Candidates among crystals of space group R-3m for a set mean nearest-neighbour distance

The search covers 9 crystals of space group R-3m. The goal is a mean nearest-neighbour distance within 0.0300 Å of 2.5607 Å, computed with PBEsol in the unnamed code for one candidate after another. Known values of mean atomic mass for all candidates:

| candidate | mean atomic mass (u) |
|---|---|
| Li3Zn2 | 30.3 |
| HfSi5N8 | 30.8 |
| VAgSe2 | 79.2 |
| ZrAg | 99.5 |
| Hf5C2N3 | 95.8 |
| InBi | 161.9 |
| ZrHfN2 | 74.4 |
| Nb2Co3Mo | 76.4 |
| AlCu | 45.3 |

Among crystals of space group R-3m, a higher mean atomic mass has mostly gone with a larger mean nearest-neighbour distance in earlier results, and the search uses this.

ZrHfN2 is calculated first and gives 2.2511 Å.

To raise the value, the next choice has a higher mean atomic mass: ZrAg, with 99.5 u, giving 2.9635 Å.

A straight line through the last two results puts the target at a mean atomic mass of about 85.3 u. Of the remaining candidates, VAgSe2 comes nearest (79.2 u) and gives 2.6161 Å.

The last two results, joined by a straight line, point to a mean atomic mass of roughly 76.0 u. Among those left, Nb2Co3Mo is closest at 76.4 u, and its result is 2.5401 Å.

This is the crystal the search was looking for. It took four runs.